Which of 15 crystals of four elements reaches a volume per atom of 18.623 Å³, within 0.500 Å³? We answer by computing candidates in turn with CHGNet 0.3.0 in the chgnet package.

For guidance, the known mean atomic mass of each candidate appears below.

```json
[
  {"candidate": "LaScCuO4 (I4mm)", "mean atomic mass (u)": 44},
  {"candidate": "Zn2SiSnO6 (R3)", "mean atomic mass (u)": 37},
  {"candidate": "Cu2HgSnS4 (I-4)", "mean atomic mass (u)": 72},
  {"candidate": "Sr2TiSnO6 (R-3m)", "mean atomic mass (u)": 44},
  {"candidate": "SrCuTeF (P4/nmm)", "mean atomic mass (u)": 74},
  {"candidate": "Li2TiWO6 (Pmm2)", "mean atomic mass (u)": 34},
  {"candidate": "ScMn2BiO6 (R3)", "mean atomic mass (u)": 46},
  {"candidate": "Ti2SnPbO6 (R32)", "mean atomic mass (u)": 52},
  {"candidate": "MgSnPbBr6 (P312)", "mean atomic mass (u)": 92},
  {"candidate": "Ba2VSbO6 (P4/mmm)", "mean atomic mass (u)": 54},
  {"candidate": "BaSrTi2O6 (Pmm2)", "mean atomic mass (u)": 42},
  {"candidate": "Mg2TaMoO6 (R3)", "mean atomic mass (u)": 42},
  {"candidate": "Ga2CuAgSe4 (I-4)", "mean atomic mass (u)": 78},
  {"candidate": "K2La2Hf3O10 (I4/mmm)", "mean atomic mass (u)": 62},
  {"candidate": "BaSrTi2O6 (I4mm)", "mean atomic mass (u)": 42}
]
```

The choice of candidates follows a trend in earlier results for crystals of four elements. There, a higher mean atomic mass mostly comes with a larger volume per atom.

The search begins with Mg2TaMoO6. Its volume per atom is 11.581 Å³. The result is too low. We therefore pick a crystal with a higher mean atomic mass: K2La2Hf3O10, at 62 u. It gives 15.259 Å³. The last two results define a straight line. It meets the target at a mean atomic mass of roughly 80 u. We take Ga2CuAgSe4 (78 u), the nearest candidate left, and obtain 24.126 Å³. A linear estimate from the last two results suggests a mean atomic mass near 68 u. The closest remaining candidate is Cu2HgSnS4, with 72 u. Its result is 21.816 Å³. A total of four runs did not yield the wanted crystal. The search rule, together with these results, points to a mean atomic mass between 62 u and 72 u. None of the untried candidates has a mean atomic mass within these bounds. The result closest to the target was that of Cu2HgSnS4, at 21.816 Å³.